Selection by density among crystals that contain fluorine

The density of 14 crystals that contain fluorine is calculated one candidate at a time, with r2SCAN in the unnamed code, until one comes within 0.10 g/cm³ of 6.06 g/cm³.

The following table gives the known mean atomic mass of every candidate.

| candidate | structure | mean atomic mass (u) |
|---|---|---|
| ZrIn2F6 | C2/m | 48.3 |
| CaHfF6 | Fm-3m | 41.6 |
| Cs2NaCoF6 | R-3m | 46.2 |
| La2HSe2F | P-6m2 | 76.0 |
| SrReF6 | R-3m | 48.5 |
| Cs2YAgF6 | Fm-3m | 57.7 |
| BaCdBiF | P4/nmm | 119.4 |
| KF | rock salt | 29.0 |
| Sr2Cu2SeSF2 | P4mm | 56.4 |
| BaIF | P4/nmm | 94.4 |
| AgBF4 | Cmcm | 32.4 |
| Cs2TlMoF6 | Fm-3m | 68.0 |
| BaSrMn2F12 | R-3m | 35.2 |
| Mo2P3F3 | Cmmm | 42.7 |

The choice was guided by a trend found in earlier results for crystals that contain fluorine: where the mean atomic mass is higher, the density is mostly higher as well.

The search begins with Cs2NaCoF6, which gives 4.53 g/cm³. The value falls short of the target. The next candidate therefore has a higher mean atomic mass: La2HSe2F, at 76.0 u, which gives 6.13 g/cm³. La2HSe2F meets the target with 6.13 g/cm³, after two runs.